We look for a crystal with a minimum direct gap of 0.75 eV, within 0.05 eV, among 10 crystals that contain antimony, calculating one candidate after another with r2SCAN in GPAW. For each candidate, the formation energy has already been calculated. Those values are as follows.

| candidate | formation energy (eV/atom) |
|---|---|
| AlGa2Sb3 (Imm2) | -0.2541 |
| Mg2SbBr (R-3m) | -0.8350 |
| B3SbP2 (Cmc2_1) | -0.1084 |
| Ga2SbP (P-4m2) | -0.3028 |
| K3SbSe4 (R3c) | -1.0364 |
| Ga5InSb6 (P3m1) | -0.2325 |
| Mg3Sb2 (P-3m1) | -0.4960 |
| Al4SbAsP2 (P-42m) | -0.5510 |
| Ge3Sb2Te3S3 (Cm) | -0.0913 |
| CuAgSb2S4 (Pmn2_1) | -0.2938 |

The choice is guided by what earlier results show for crystals that contain antimony: those with a higher formation energy mostly have a smaller minimum direct gap.

The first candidate is AlGa2Sb3, with a minimum direct gap of 0.91 eV. The last result is too high. Going to a higher formation energy means B3SbP2, with -0.1084 eV/atom, and its result is 0.72 eV. That settles it: this is the crystal that meets the target of 0.75 eV.